For ZnPt3 (Cu3Au type), the thickness of a film with (111) faces is varied until the surface energy comes to 1.987 J/m², within 0.007 J/m². The calculations use PBEsol in SIESTA. Runs are possible at 4.5, 6.7, 8.9 and 11.2 Å only.

A first calculation at 8.9 Å yields 1.960 J/m².

This is below the target. One run does not show which way to go, so a second run is made at 4.5 Å. It gives 2.074 J/m².

The target is bracketed by 4.5 Å and 8.9 Å. Running at 6.7 Å, in between, gives 1.986 J/m².

This matches the target within tolerance. Three runs in total.

The following table gives all runs in the order in which they were carried out.

| thickness (Å) | surface energy (J/m²) |
|---|---|
| 8.9 | 1.960 |
| 4.5 | 2.074 |
| 6.7 | 1.986 |